The question addressed was which of 13 indium-doped crystals attains a substitution energy of 1.20 eV, within 0.09 eV. The substitution energy was calculated successively for single candidates, using PBE with VASP. Values of change in volume per atom from earlier calculations are collected below for all candidates.

| candidate | crystal structure | defect | change in volume (%) |
|---|---|---|---|
| Mg3ZnO4 | Pm-3m | In-doped, cell of 32 atoms | 4.337 |
| Ta | bcc | In-doped, cell of 32 atoms | 0.472 |
| VZn3 | Cu3Au type | In-doped, cell of 32 atoms | 1.743 |
| AlGaO3 | R3c | In-doped, cell of 40 atoms | 1.771 |
| Hf2Al3Cu | R-3m | In-doped, cell of 24 atoms | 1.630 |
| AuSn2 | Pbca | In-doped, cell of 24 atoms | 0.164 |
| LiSn2SbO6 | R3 | In-doped, cell of 30 atoms | −0.629 |
| Mg2Al3GaO8 | C2/m | In-doped, cell of 28 atoms | 5.045 |
| CdSO4 | Pmn2_1 | In-doped, cell of 24 atoms | 2.522 |
| VCo2Si6 | P-3m1 | In-doped, cell of 36 atoms | 1.906 |
| AgSnSe2 | R-3m | In-doped, cell of 28 atoms | −0.435 |
| Mg2Pb | antifluorite | In-doped, cell of 24 atoms | 1.824 |
| WSi2 | P6_222 | In-doped, cell of 27 atoms | 2.620 |

In earlier results for indium-doped crystals, candidates with a larger change in volume per atom mostly showed a higher substitution energy as well. The search is directed accordingly.

1. The calculations began with In-doped LiSn2SbO6, whose substitution energy came out as 0.16 eV.
2. Since the last result was too low, a candidate with a larger change in volume per atom was taken. For In-doped Ta (0.472 %), 0.50 eV was obtained.
3. A linear estimate from the last two results placed the target at a change in volume per atom of about 2.739 %. The nearest candidate left was In-doped WSi2 (2.620 %), which gave 2.04 eV.
4. Drawing a straight line through the previous two results pointed to a change in volume per atom of about 1.448 %. Among those left, In-doped Hf2Al3Cu (1.630 %) was closest. Its result was 1.04 eV.
5. A linear estimate from the last two results indicated a change in volume per atom of about 1.788 %. The nearest remaining candidate, In-doped AlGaO3 (1.771 %), yielded 1.26 eV.

This crystal meets the tolerance and is recorded as the result of the search, which required five runs.